# Target formation energy across crystals that contain titanium

Target: a formation energy of -0.282 eV/atom, within 0.070 eV/atom. Candidates: 9 crystals that contain titanium. Method: r2SCAN in the unnamed plane-wave code, one candidate per run. The mean nearest-neighbour distance of every candidate is known from earlier calculations:

| candidate | mean nearest-neighbour distance (Å) |
|---|---|
| ZrHf2TiN4 (P4mm) | 2.1918 |
| Zr3TiN2 (Amm2) | 2.1839 |
| KLaTi2O6 (Amm2) | 2.0821 |
| Ti4V2CN (P-3m1) | 2.2679 |
| Ti3Ta3Si4 (Amm2) | 2.5015 |
| TiNbMo (I4mm) | 2.7277 |
| ZrHfTiN3 (P3m1) | 2.2053 |
| TiNi4SnO8 (F-43m) | 1.9436 |
| Ti3AlN2 (P6_3/mmc) | 2.2025 |

For crystals that contain titanium, earlier results show mean nearest-neighbour distance and formation energy mostly rising together. A larger mean nearest-neighbour distance therefore points to a higher formation energy. The first candidate is ZrHf2TiN4, with a formation energy of -1.889 eV/atom. Below the target. Next is Ti3Ta3Si4, whose mean nearest-neighbour distance is larger at 2.5015 Å, giving -0.774 eV/atom. The last two results, joined by a straight line, place the target at a mean nearest-neighbour distance of about 2.6382 Å. TiNbMo, at 2.7277 Å, is nearest and gives -0.062 eV/atom. The search closes here. From the results and the rule used to pick candidates, the wanted mean nearest-neighbour distance lies between 2.5015 Å and 2.7277 Å, and none of the untried crystals has a value in that range. Closest so far: TiNbMo, with -0.062 eV/atom.